### A target density among crystals that contain germanium

The question: which of 13 crystals that contain germanium has a density of 6.8 g/cm³, within 0.2 g/cm³? The density is calculated with r2SCAN in VASP, for one candidate at a time. The mean atomic mass of each candidate is known in advance. Here it is.

| candidate | mean atomic mass (u) |
|---|---|
| Zr2GeO6 (I4/mmm) | 39 |
| Au2GeSe3 (Imm2) | 117 |
| TiPdGe (P-62m) | 76 |
| Si2GeC3 (P6_3mc) | 27 |
| Pt6SiGeSn (P-6) | 154 |
| Si8Ge5C3 (Pm) | 39 |
| SiGe5Sn2 (P3m1) | 79 |
| TiPtSiGe (Pmc2_1) | 86 |
| GeSn3O8 (Cmmm) | 46 |
| Zn2Cu4SiGeS8 (C2) | 46 |
| ZnBeGeSnP4 (Aem2) | 49 |
| ZrTiGe2O8 (P2) | 34 |
| CoPd3Si3Ge (Pm) | 67 |

In crystals that contain germanium, mean atomic mass and density mostly move together. Those with a higher mean atomic mass tend to have a higher density. We choose with this in mind. Start with Zr2GeO6. The calculated density is 6.2 g/cm³. The result is below the target. We move to GeSn3O8, with a higher mean atomic mass of 46 u. Its result is 6.8 g/cm³. The search ends with GeSn3O8, at 6.8 g/cm³, after two runs.